The task is to find a crystal with a formation energy of -1.178 eV/atom, within 0.070 eV/atom, among 9 crystals that contain potassium. Each candidate is calculated separately with r2SCAN in VASP. The following table gives the volume per atom of the candidates. The values come from earlier calculations.

```
candidate	structure	volume per atom (Å³)
K2NbVO6	Fm-3m	11.802
K4ZnSb2	C222_1	39.220
KBiTe2	R-3m	37.242
KLiBi2O6	R32	13.676
KYNb2O6	P4/mmm	12.815
KLiMgTe2	I-4m2	31.030
KTiO3	P4mm	14.891
KNaNiF6	F-43m	13.064
KPH2SeO3	Cm	14.847
```

Earlier results for crystals that contain potassium show that those with a larger volume per atom mostly have a higher formation energy. This trend guides the choice of the next candidate.

The first candidate is KNaNiF6. Its formation energy comes out as -2.403 eV/atom.

This is too low, so a crystal with a larger volume per atom comes next. It is KLiMgTe2, with a volume per atom of 31.030 Å³, and it gives -1.220 eV/atom.

This meets the target of -1.178 eV/atom within the tolerance. The crystal sought has been found after two runs.